# Adjustment of biaxial strain in the (001) plane for a prescribed density of W3MoSi5Ge3 (P4mm)

Sought: the biaxial strain in the (001) plane that gives W3MoSi5Ge3 (P4mm) a density of 9.61 g/cm³, within 0.03 g/cm³. All runs were made with PBEsol in VASP 6.6.1. No settings other than -1.2, 0, +1.2 and +2.4 % were considered in the calculations.

At 0 %, the first run yields 9.99 g/cm³. The next run used +1.2 %, which gave 9.80 g/cm³. This setting was chosen on the side indicated by physics, since stretching a crystal usually lowers its density and the preceding value was too high. The target is estimated at about +2.4 % by a straight line through the two latest runs. The nearest setting that can be used is +2.4 %, and it gives 9.61 g/cm³. The target 9.61 g/cm³ is thereby reached within the tolerance, and no further runs were made.

All runs described above are listed in the table below, in the order in which they were carried out.

| strain (%) | density (g/cm³) |
|---|---|
| 0 | 9.99 |
| 1.2 | 9.80 |
| 2.4 | 9.61 |